Which biaxial strain in the (001) plane brings the mean nearest-neighbour distance of KNiF3 (cubic perovskite) to 2.174 Å, within 0.001 Å? r2SCAN calculations in VASP are made at several settings to find out. Runs are available only at -0.75, 0, +0.75 and +1.5 %.

The first run, at 0 %, gives 2.170 Å. It is known that stretching a crystal usually moves its atoms apart. The value so far being too low, +1.5 % was chosen next and gave 2.177 Å. A linear estimate points to roughly +0.86 %, so the next run is at the nearest setting, +0.75 %. It gives 2.174 Å. This meets the target of 2.174 Å within the tolerance, and the search stops after three runs.